Matching a defect formation energy specification within nitrogen vacancies

To find which of 13 nitrogen vacancies reaches a defect formation energy of 4.4 eV (within 0.2 eV), candidates were run one by one with PBEsol in VASP 6.6.1.

Known values of the maximum shift of a host atom, from earlier calculations, are as follows.

| candidate | crystal structure | defect | max. shift of a host atom (Å) |
|---|---|---|---|
| AlGa2N3 | Imm2 | N vacancy (next to 2 Al and 2 Ga), cell of 29 atoms | 0.10 |
| AlGa5N6 | P31m | N vacancy (site 1 of 3), cell of 35 atoms | 0.07 |
| AlN | zinc blende | N vacancy, cell of 31 atoms | 0.02 |
| TaNbVN3 | P3m1 | N vacancy (next to 3 Nb and 3 Ta), cell of 23 atoms | 0.02 |
| Ba2N | R-3m | N vacancy, cell of 35 atoms | 0.16 |
| Si2GeSn3N8 | Pm | N vacancy (site 8 of 8), cell of 27 atoms | 0.27 |
| Sc2GaN3 | P-3m1 | N vacancy (next to 6 Sc), −0.5% biaxial strain in the (0001) plane, cell of 23 atoms | 0.05 |
| GaInN2 | P3m1 | N vacancy (site 3 of 6), cell of 35 atoms | 0.15 |
| Si3N4 | P31c | N vacancy (site 4 of 4), cell of 27 atoms | 0.09 |
| TaW2MoN4 | P3m1 | N vacancy (next to 3 Mo and 1 W), cell of 31 atoms | 0.13 |
| Si5GeN8 | F-43m | N vacancy (next to 4 Si), cell of 27 atoms | 0.06 |
| Zr3HfCN3 | R3m | N vacancy (site 1 of 3), cell of 31 atoms | 0.06 |
| GaAlN2 | Pm | N vacancy (site 3 of 8), cell of 31 atoms | 0.09 |

Within nitrogen vacancies, the maximum shift of a host atom and the defect formation energy have tended to move in opposite directions: those with a larger maximum shift of a host atom mostly have a lower defect formation energy. This informs the choice.

Starting with the N vacancy in Si2GeSn3N8 gives a defect formation energy of 1.0 eV.

With the result too low, the search moves to the N vacancy in TaW2MoN4, whose maximum shift of a host atom is 0.13 Å, a smaller value. It yields 1.4 eV.

Next, the N vacancy in AlN, picked for its smaller maximum shift of a host atom of 0.02 Å because the last value was too low. It returns 5.9 eV.

Next, the N vacancy in Si3N4, picked for its larger maximum shift of a host atom of 0.09 Å because the last value was too high. It returns 3.8 eV.

On a linear estimate, the target corresponds to a maximum shift of a host atom of about 0.07 Å. Running the N vacancy in AlGa5N6, the closest remaining candidate at 0.07 Å, gives 4.0 eV.

The value is below target. A smaller maximum shift of a host atom should help, so the N vacancy in Sc2GaN3 (maximum shift of a host atom 0.05 Å) was run next and gives 4.3 eV.

This is the crystal the search was looking for, so it ends here.